Search over biaxial strain in the (0001) plane for a chosen minimum direct gap of WMoSe4 (P-6m2)

Target: a minimum direct gap of 1.125 eV for WMoSe4 (P-6m2), within 0.030 eV. Calculations with PBE+D3(BJ) in GPAW search over biaxial strain in the (0001) plane. Runs can be made at -1.5, 0, +1.5 and +3 % and at no other settings.

A first calculation at 0 % yields 1.320 eV. One run cannot tell which way lowers the value. A run at -1.5 % gives 1.476 eV. The last two runs, joined by a straight line, point to about +1.9 %. +1.5 % is the closest available and gives 1.176 eV. The last step went the right way but not far enough. At +3 %, further on, the result is 1.048 eV. The target of 1.125 eV lies between the results for +1.5 % and +3 %, the two neighbouring settings, and is matched by neither within tolerance, so no setting is found. +1.5 % is closest, with 1.176 eV. A linear estimate between them gives about +2.1 %.